### Finding the biaxial strain in the (110) plane that gives GeO2 (rutile) a wanted density

Using MACE-MPA-0 in MACE, we look for the biaxial strain in the (110) plane at which the density of GeO2 (rutile) comes to 5.96 g/cm³, with a tolerance of 0.01 g/cm³. Only the settings 0, +0.75, +1.5 and +2.25 % are open to us for calculations.

We start at +1.5 % and obtain 5.80 g/cm³.

So far the result is too low. We know that stretching a crystal usually lowers its density. This points to +0.75 %, which yields 5.88 g/cm³.

We fit a straight line to the last two runs and find the target at roughly 0.00 %. Running at 0 %, the nearest available setting, gives 5.95 g/cm³.

This meets the target of 5.96 g/cm³ within the tolerance, and the search finishes after three runs.